We seek, among 15 crystals of space group R3m that contain antimony, one whose maximum zone-centre phonon frequency without LO shift is 542.1 cm⁻¹ within 30.0 cm⁻¹, calculating the maximum zone-centre phonon frequency without LO shift of one candidate at a time with PBEsol in the unnamed plane-wave code. Values of mean nearest-neighbour distance from earlier calculations are as follows.

| candidate | mean nearest-neighbour distance (Å) |
|---|---|
| Al4GaSb5 | 2.6599 |
| AlGaIn2Sb4 | 2.6986 |
| In7Sb6As | 2.7799 |
| Ga3InBSb5 | 2.5536 |
| ZnAlSbSe | 2.5065 |
| CdGeSbP | 2.5318 |
| GaBSb2 | 2.3720 |
| AlIn6Sb4P3 | 2.6266 |
| CaSbCN | 1.7417 |
| In7Sb3As4 | 2.6821 |
| AlSbAsN | 2.1613 |
| Al2In3Sb5 | 2.7335 |
| InCdSbS | 2.6123 |
| InBSbN | 1.8854 |
| Al5SbAsP3 | 2.4102 |

The choice is guided by earlier results for crystals of space group R3m that contain antimony, in which those with a larger mean nearest-neighbour distance mostly have a lower maximum zone-centre phonon frequency without LO shift.

1. Starting with Al5SbAsP3, the maximum zone-centre phonon frequency without LO shift comes out as 443.4 cm⁻¹.
2. Too low, so a crystal with a smaller mean nearest-neighbour distance is next: GaBSb2, with mean nearest-neighbour distance 2.3720 Å. It gives 549.4 cm⁻¹.

The result matches the target 542.1 cm⁻¹, so this is the crystal looked for. The search stops after two runs.